This study addressed the share of Te replaced by S required for a lattice parameter a of 6.52 Å in HgTe (zinc blende), within 0.03 Å. The lattice parameter a was calculated with PBEsol using Quantum ESPRESSO. Only the settings 0, 25, 50, 75 and 100 % were available for the calculations.

The first run, at 25 %, gave 6.37 Å.
As the value lay below the target and its dependence on the setting was not yet known, a second point at 0 % was calculated. It gave 6.53 Å.
The result was accordingly accepted as matching the target of 6.52 Å, and the search was stopped.
Interpolation between the runs indicated that exactly 6.52 Å would be reached at about 1.6 %.